The target is a volume per atom of 14.6 Å³, within 0.8 Å³, and the candidates are 11 crystals of space group I4/mmm. Calculations with r2SCAN in the unnamed plane-wave code are run for one candidate after another.

The following table gives the mean atomic mass of every candidate, which is known in advance.

\begin{tabular}{lr}
\hline
candidate & mean atomic mass (u) \\
\hline
Hf4CN2 & 107.7 \\
V7Cu & 52.5 \\
Pb8Te4SeS3 & 146.4 \\
YNi2P2 & 53.6 \\
LaPt2B2C & 93.8 \\
BaSrNbAlO6 & 44.1 \\
Al2CoNi5 & 50.8 \\
K5Sr2Sb3 & 73.6 \\
HfTiV2Zn12 & 69.6 \\
ZrV2N3 & 39.2 \\
ZrPt8 & 183.5 \\
\hline
\end{tabular}

Earlier results for crystals of space group I4/mmm show that those with a higher mean atomic mass mostly have a larger volume per atom. The next candidate is chosen with this in mind.

For the first candidate, Al2CoNi5, the calculation gives 11.1 Å³. Because the value is too low, the search turns to HfTiV2Zn12, which has a higher mean atomic mass (69.6 u). The calculation gives 14.4 Å³. With this result inside the tolerance, the crystal is identified, and the workflow stops after two runs.